## Target band gap of GeSnO4 (P2_1/c): determination of the biaxial strain in the (001) plane

At which biaxial strain in the (001) plane does the band gap of GeSnO4 (P2_1/c) reach 1.297 eV, within 0.030 eV? Calculations with PBE+D3(BJ) in Quantum ESPRESSO 7.5 answer this. Structures had been relaxed with PBEsol before these calculations. Settings other than -1.6, -0.8, 0, +0.8 and +1.6 % are not available.

The first run, at 0 %, gives 0.973 eV. Since the result is too low and the direction is not yet known, a second run at −0.8 % follows, giving 1.133 eV. By a straight line through the last two results, the target lies at about −1.62 %. Run at the nearest setting, −1.6 %: 1.282 eV. The result is within the tolerance, so the search stops here, after three runs.

Below, the same runs appear in the order in which they were carried out.

| strain (%) | band gap (eV) |
|---|---|
| 0 | 0.973 |
| −0.8 | 1.133 |
| −1.6 | 1.282 |